I looked for a minimum direct gap of 2.15 eV, within 0.04 eV, among 9 crystals of space group Cm. Each candidate was calculated in turn, using PBE0 in PySCF. Before these runs, the structures were relaxed with a different method, PBEsol.

The mean atomic mass is already known for every candidate. Here it is:

| candidate | mean atomic mass (u) |
|---|---|
| Al4Sb3As | 68.52 |
| Al3SbAsP | 51.43 |
| Si5Ge3 | 44.79 |
| SiSn | 73.40 |
| GeSnTe2 | 111.63 |
| InSbTe3 | 123.88 |
| Cd2Sn2SeS3 | 79.67 |
| Al2AsP | 39.96 |
| Ge2Sn2Te3Se | 105.56 |

Among crystals of space group Cm, a higher mean atomic mass mostly goes with a smaller minimum direct gap. That guides the choice here.

Cd2Sn2SeS3 came first, with a result of 1.66 eV.

The result was below the target. So I went to a lower mean atomic mass and chose Al4Sb3As (68.52 u). That gave 2.12 eV.

The answer is Al4Sb3As, with 2.12 eV. I needed two runs in total.